We searched 11 crystals of three elements for a crystal whose density equals 11.659 g/cm³ to within 0.200 g/cm³, calculating one candidate at a time with SevenNet-0 in SevenNet 0.13.0. The table below lists the mean atomic mass, known in advance for each candidate.

```
candidate          mean atomic mass (u)
GaCuO2 (R-3m)                      41.3
CaMg2Bi2 (P-3m1)                  101.3
ScAlN2 (Cm)                        25.0
BeCu3S4 (P-43m)                    41.0
VFe2Sn (Heusler)                   70.3
SrAg2Si2 (I4/mmm)                  71.9
Si3Ge3N8 (P-6)                     29.6
NbCuO3 (R3c)                       40.9
NiAuSn (I4/mmm)                   124.8
Al3NiRh2 (P4/mmm)                  57.6
LuAl3O6 (R3)                       35.2
```

Earlier results for crystals of three elements showed that those with a higher mean atomic mass mostly had a higher density. This guided the choice of candidates. The first candidate was CaMg2Bi2, for which the density came out as 5.433 g/cm³. As the last result was too low, the search moved to a higher mean atomic mass and took NiAuSn (124.8 u), giving 11.614 g/cm³. This value agreed with the target of 11.659 g/cm³ within the tolerance, and the crystal was taken as the one sought.